## Which of the crystals of three elements has the wanted density

Problem: which of 13 crystals of three elements has a density of 7.360 g/cm³, within 0.400 g/cm³? I calculate the density with PBEsol in VASP 6.6.1, one candidate at a time.

For every candidate the mean atomic mass is known beforehand:

```
candidate              mean atomic mass (u)
Ni3Au3Sn2 (R-3m)                      125.6
K2ZnH4 (I4/mmm)                        21.1
Cr2FeS4 (spinel)                       41.2
SrCr7O12 (Im-3)                        32.2
Al2Cu3Ag (P3m1)                        58.7
AlTlO2 (Fd-3m)                         65.8
ZrCdO3 (R32)                           50.3
ScTaP2 (P-6m2)                         72.0
Fe2NiW2 (Cmmm)                        107.6
CaIn2Te4 (I-4)                        111.4
TiGeO4 (R-3m)                          30.7
AlAgGe (half-Heusler)                  69.2
YNbO4 (I4_1/a)                         41.0
```

Among crystals of three elements, a higher mean atomic mass has mostly gone with a higher density in earlier results, and this guides my choice. First I calculate AlAgGe: 6.027 g/cm³. Since that falls short, I pick ScTaP2, with the higher mean atomic mass of 72.0 u. Its result is 7.150 g/cm³. That matches the target of 7.360 g/cm³ within the tolerance, so I stop here.